The question is at which pressure the density of HfNb2N3 (P2/m) reaches 10.23 g/cm³, within 0.03 g/cm³. I approached it with PET-OMat-S calculations in UPET 0.3.1. Calculations can only be run at the following settings: 0, 5, 10 and 15 GPa.

At 10 GPa, the calculation gives 10.33 g/cm³. Because pressure raises the density, and the current value is too high, the appropriate next step is 0 GPa. The run there gives 9.98 g/cm³.

A straight line through the last two runs reaches the target at about 7.1 GPa. The nearest available setting is 5 GPa, which gave 10.16 g/cm³. The search ends without a suitable setting. The target of 10.23 g/cm³ lies between the results for 5 GPa and 10 GPa, which are neighbouring settings, but neither result falls within the tolerance. The closer of the two is 5 GPa, with 10.16 g/cm³. A linear interpolation between the two results reaches the target at roughly 7.1 GPa.